For TaNbO5 (Pmm2), the biaxial strain in the (100) plane is varied until the density is within 0.010 g/cm³ of 5.984 g/cm³. The runs use PBE in VASP 6.6.1. The available settings are limited to -2, -1, 0, +1 and +2 %.

Starting at 0 %, the result is 5.903 g/cm³. The next run uses −1 % and gives 5.978 g/cm³. It was chosen because the value so far is too low and stretching a crystal usually lowers its density. The value falls inside the tolerance, which ends the search.